Among 13 crystals that contain gallium, we search for one with a Young's modulus of 81.7 GPa, within 6.0 GPa. Candidates are calculated one at a time with PET-OMAD-S in UPET. Each candidate's formation energy, as obtained in earlier calculations, is given in the table.

```
candidate	structure	formation energy (eV/atom)
AlGaS3	C2/m	-0.88
Sc7GaN8	P-6m2	-1.74
GaCu2BS4	I-4	-0.51
GaAl3As4	P-43m	-0.40
GaCd3N	Pm-3m	0.45
Ti3V3GaGe	R3	-0.32
Sc3GaInN5	Cm	-1.22
Li2Ga2InAs	P3m1	-0.26
ZnGaInTe4	I-4	-0.33
GaIn4As4N	I-4m2	-0.08
Ga3InAs4	P-4m2	-0.27
Mg6GaSb	P-6m2	-0.12
Ga2AsN	P-4m2	-0.17
```

For crystals that contain gallium, earlier results show that a higher formation energy mostly goes with a lower Young's modulus, and the choice of candidates follows this. First, GaAl3As4 is calculated: 92.8 GPa. The result is too high. Next is Ti3V3GaGe, whose formation energy is higher (-0.32 eV/atom), giving 133.0 GPa. The result for Ti3V3GaGe runs against the rule of thumb and away from the target, showing that more than the formation energy counts. The search goes on. Since the value exceeds the target, GaIn4As4N follows, with a higher formation energy (-0.08 eV/atom) and a result of 77.0 GPa. This lies within tolerance, so this crystal is the one sought.